Sought is the biaxial strain in the (001) plane at which RuWO4 (Cmmm) has a density of states near the Fermi level of 0.527 states/eV per atom, within 0.008 states/eV per atom. Calculations with PBE in VASP 6.6.1 are used. Results can be obtained at -2.4, -1.2, 0, +1.2 and +2.4 % and at no intermediate or additional settings.

At 0 %, a value of 0.477 states/eV per atom is obtained. Since the result is too low and one run does not show the direction, +1.2 % is tried next. The result is 0.455 states/eV per atom. From a straight line through the last two results, the target is expected at about -2.7 %. The run at -2.4 %, the nearest possible, gives 0.618 states/eV per atom. A run at -1.2 %, between -2.4 % and 0 % where the target lies, yields 0.528 states/eV per atom. This result lies within the tolerance of the target value, so no further runs were made.